# A search among crystals that contain sulfur for a chosen elastic constant C12

Which of 13 crystals that contain sulfur has an elastic constant C12 of 39 GPa, within 2 GPa? To find out, I calculated the elastic constant C12 of the candidates one at a time with WC in SIESTA. The table below lists the volume per atom of each candidate, as known from earlier calculations.

| candidate | volume per atom (Å³) |
|---|---|
| CdHgSeS (P3m1) | 27.352 |
| MgHgS2 (P-4m2) | 24.434 |
| Cu2S (Pn-3m) | 19.575 |
| BaCa2PbS (P4/mmm) | 33.762 |
| SrS2 (I4/mcm) | 23.319 |
| ZnPbS2 (R-3m) | 20.524 |
| Zn3CdS4 (P3m1) | 20.403 |
| Cd3TeS2 (I-4m2) | 27.845 |
| Sn2SeS3 (R-3m) | 24.267 |
| ZnCd3S4 (P-43m) | 23.496 |
| KTiS2 (P-3m1) | 20.025 |
| HgPbS2 (P3m1) | 29.451 |
| CsLi3S2 (P-3m1) | 31.288 |

Earlier results for crystals that contain sulfur show that those with a larger volume per atom mostly have a lower elastic constant C12. I used this to guide the choice of candidates. I began with Sn2SeS3, whose elastic constant C12 came out as 20 GPa. Since this falls short of the target, I turned to a crystal with a smaller volume per atom, namely KTiS2 (20.025 Å³), and obtained 38 GPa. This is the crystal sought. The search took two runs in total.